Calculations with PBE+D3(BJ) in CP2K 2026.2 were used to determine at which share of C replaced by B the lattice parameter c of LiC6 (P6/mmm) comes to 3.61 Å, within 0.01 Å. Runs are available at 0, 2.78, 5.56 and 8.33 % and at no other settings, which means the setting in question can only be one of these.

The first run, at 2.78 %, gives 3.64 Å. Since the value is too high and one run cannot indicate the direction, a second calculation is carried out at 8.33 %, with a result of 3.69 Å. Since the result moved away from the target, the search turns to the other side, at 0 %, where the value is 3.61 Å. Since the value is within the tolerance, the search ends at this run, having used three runs in total.